Search over the biaxial strain in the (11-20) plane for FeNiGe (P6_3/mmc), target density 8.36 g/cm³, tolerance 0.01 g/cm³. Method PBE, program VASP. The calculations can be done at 0, +0.8, +1.6 and +2.4 % and at no other settings.

Initial setting 0 %. Result: 8.46 g/cm³. The value is too high. Stretching a crystal usually lowers its density, so the search moves to +1.6 %, which gives 8.37 g/cm³. That meets the target 8.36 g/cm³ within tolerance. Search stopped after two runs.